The task is to find which of 12 crystals that contain caesium has a maximum zone-centre phonon frequency without LO shift of 611 cm⁻¹, within 20 cm⁻¹. We calculate the maximum zone-centre phonon frequency without LO shift for one candidate at a time with SevenNet-l3i5 in SevenNet 0.13.0.

We start from the mean nearest-neighbour distance of each candidate, which earlier calculations provide. The table shows the values.

| candidate | structure | mean nearest-neighbour distance (Å) |
|---|---|---|
| CsYMn2O6 | P-6m2 | 2.12 |
| CsRbGeF6 | P3m1 | 2.12 |
| CsTi2InO6 | P4/mmm | 2.11 |
| Cs3NbAl2C3 | P-62m | 2.55 |
| CsNbO3 | P4mm | 2.15 |
| CsRbSnCl6 | F-43m | 2.76 |
| Cs2HfI3Cl3 | R3m | 2.94 |
| CsSrFe4As4 | C2/m | 2.53 |
| CsBiF4 | R-3m | 2.45 |
| Cs2TaNbO6 | P4/mmm | 2.24 |
| CsLiMoO4 | F-43m | 2.06 |
| Cs4NbGaBr12 | R-3m | 2.82 |

Within crystals that contain caesium, earlier results link the two properties. Crystals with a larger mean nearest-neighbour distance mostly have a lower maximum zone-centre phonon frequency without LO shift, and we pick the next candidate with this in mind.

The first candidate is Cs2HfI3Cl3, and its maximum zone-centre phonon frequency without LO shift comes out as 296 cm⁻¹.

Too low. We pick CsSrFe4As4, whose mean nearest-neighbour distance is smaller at 2.53 Å, and obtain 280 cm⁻¹.

The result for CsSrFe4As4 breaks the rule of thumb, a reminder that the mean nearest-neighbour distance is not the only factor. The search continues. Since the result is too low, the next candidate should have a smaller mean nearest-neighbour distance. We take CsTi2InO6 (2.11 Å) and get 775 cm⁻¹.

The last two results give a linear estimate of about 2.25 Å for the mean nearest-neighbour distance. Of the crystals still left, Cs2TaNbO6 is closest at 2.24 Å. Its result is 597 cm⁻¹.

With this result, the crystal we were after has been found.